Using CP2K with LDA, I looked for the biaxial strain in the (001) plane at which the mean nearest-neighbour distance of Cu3PS4 (Pm) came to 2.1716 Å, allowing a deviation of 0.0010 Å. I was limited to runs at -1.6, -0.8, 0, +0.8 and +1.6 %, so no intermediate settings were tried.

Starting at 0 %, I got 2.1611 Å. Since stretching a crystal usually moves its atoms apart and the current value was too low, the next run went to +1.6 %. That run gave 2.1715 Å. With that run inside the tolerance, the search was complete after two runs.